Here the task is to tune the biaxial strain in the (11-20) plane until the maximum zone-centre phonon frequency without LO shift of Mg (hcp) is 350.3 cm⁻¹, within 1.0 cm⁻¹. The runs are done with EAM in LAMMPS. The settings you can choose from are -2.4, -1.6, -0.8 and 0 %, and nothing in between can be run.

The first run, at 0 %, gives 321.2 cm⁻¹. Our first run sat at the end of the range of settings, and its value came out too low. Only settings on one side remain, so we try −0.8 % next, which gives 332.7 cm⁻¹. A linear estimate based on the last two runs points to about −2.02 %. We take the nearest available setting, −2.4 %, which gives 350.1 cm⁻¹. We are within the tolerance now, so the search stops here after three runs.